Searching over the thickness of a film with (10-10) faces for a target work function in Al6Cu2Ru (P-3m1)

The task is to find the thickness of a film with (10-10) faces at which Al6Cu2Ru (P-3m1) has a work function of 4.45 eV, within 0.02 eV. The calculations are carried out with PBE in Quantum ESPRESSO. Calculations can only be run at the following settings: 3.5, 7.1, 10.6 and 14.1 Å.

Starting at 3.5 Å, we obtain 4.07 eV.

At the extreme setting the value is too low. With no setting further out to try, the search has to continue on the opposite side, and 10.6 Å is the next candidate. Its result is 4.39 eV.

The direction was right but the step too short, so we continue to 14.1 Å, which gives 4.45 eV.

That is within the tolerance, so the search finishes after three runs.